Among 9 crystals that contain phosphorus, one with a minimum direct gap of 2.28 eV, within 0.08 eV, is sought. Candidates are calculated one at a time with HSE06@PBE in GPAW. The structures were relaxed beforehand with PBE. The table lists the known mean atomic mass of every candidate.

```
candidate      structure  mean atomic mass (u)
Al3Ga3Sb3As2P       P31m                    70
AlGa2P3               R3                    43
AlIn5P6               Cm                    66
Al5GaSb4AsP           Pm                    66
Ga2AsP              C2/m                    61
Al5GaP6             P31m                    33
Ca6AsPCl6         P4/mmm                    40
Na2Tl2PBr           P4mm                    94
ZnAl2P2I2             C2                    62
```

Earlier results for crystals that contain phosphorus show that those with a higher mean atomic mass mostly have lower values of minimum direct gap. This guides the choice.

First comes Ca6AsPCl6, which gives 2.93 eV.

This is above the target. A candidate with a higher mean atomic mass should help, and Ga2AsP has one, at 61 u. Its result is 1.27 eV.

By a straight line through the last two points, the target lies at a mean atomic mass near 48 u. The closest candidate left, AlGa2P3 at 43 u, yields 2.24 eV.

That meets the target of 2.28 eV, and the search stops after three runs.